Which of 13 crystals of the Cu3Au type that contain platinum has a lattice parameter a of 3.846 Å, within 0.009 Å? The lattice parameter a is calculated for one candidate at a time, with LDA in VASP 6.6.1. The table lists the mean atomic mass of all candidates, known beforehand.

\begin{tabular}{lr}
\hline
candidate & mean atomic mass (u) \\
\hline
YPt3 & 168.54 \\
V3Pt & 86.98 \\
Pt3Rh & 172.04 \\
Pt3Sn & 175.99 \\
ZnPt3 & 162.66 \\
ScPt3 & 157.55 \\
Ni3Pt & 92.79 \\
GaPt3 & 163.74 \\
AlPt3 & 153.06 \\
AgPt3 & 173.28 \\
Pt3Ir & 194.37 \\
Pt3Tc & 170.56 \\
PtTc3 & 121.52 \\
\hline
\end{tabular}

Earlier results for crystals of the Cu3Au type that contain platinum show a trend. Those with a higher mean atomic mass mostly have a larger lattice parameter a. This guides the choice of the next candidate. The first candidate is Pt3Tc. Its lattice parameter a comes out as 3.870 Å. That is too high. Next comes a crystal with a lower mean atomic mass: GaPt3, at 163.74 u. It gives 3.868 Å. Linear estimate: mean atomic mass about 88.72 u. Closest left: V3Pt, at 86.98 u. Value: 3.755 Å. A straight line through the last two results puts the target at a mean atomic mass of about 148.80 u. AlPt3 comes nearest among those left, at 153.06 u. It gives 3.853 Å. This is the crystal that was looked for. The search ends here.